Locating a crystal with a given density among crystals that contain sulfur

Using LAMMPS with Stillinger-Weber, we calculate the density of 11 crystals that contain sulfur, one at a time, looking for a value of 7.690 g/cm³ within 0.100 g/cm³. We already know the mean atomic mass of all the candidates. The values are listed below.

| candidate | mean atomic mass (u) |
|---|---|
| Hg4TeSe2S (P3m1) | 140.00 |
| Zn6Te4SeS (C222) | 84.48 |
| Hg4TeSeS2 (Cm) | 134.13 |
| Zn2Cd2SeS3 (Pmm2) | 66.34 |
| Zn10TeSe8S (Cm) | 72.26 |
| Cd6Te3SeS2 (Cm) | 100.03 |
| Zn4SeS3 (Cm) | 54.58 |
| Cd2SeS (I2_12_12_1) | 83.96 |
| Cd2Hg6Te6SeS (R3m) | 144.06 |
| Cd5TeSe2S2 (Imm2) | 91.17 |
| Zn6Te4SeS (P-4m2) | 84.48 |

Previous work on crystals that contain sulfur shows that a higher mean atomic mass mostly comes with a higher density, which gives us a sensible order in which to try the candidates.

For Zn2Cd2SeS3, the first candidate, the calculated density is 4.804 g/cm³. Too low. A higher mean atomic mass should help, so Hg4TeSeS2 is next, with a mean atomic mass of 134.13 u. It gives 8.023 g/cm³. Since the value is too high, we try Cd6Te3SeS2, whose mean atomic mass is lower at 100.03 u. The result is 5.604 g/cm³. Over three runs, no crystal matched. Taking the results and the search rule together, the mean atomic mass of the crystal sought ought to lie between 100.03 u and 134.13 u. No candidate left untried has a value in that range, so the search ends here. The best result was 8.023 g/cm³, for Hg4TeSeS2.